To find out at which pressure the band gap of GeSe2 (I-42d) equals 1.7 eV to within 0.1 eV, a series of HSE06 calculations was run in the unnamed code. Only the settings 0, 2, 4, 6 and 8 GPa were available for the runs.

I started with a run at 0 GPa, which gives 2.6 eV. Run one used an end setting and came out too high. That leaves settings on one side only. Next is 2 GPa, which gives 2.3 eV. From a linear estimate based on the last two runs, the target should be reached at about 6.0 GPa. Running at the nearest available setting, 6 GPa, gives 1.6 eV. That is within the tolerance, so this run concluded the search.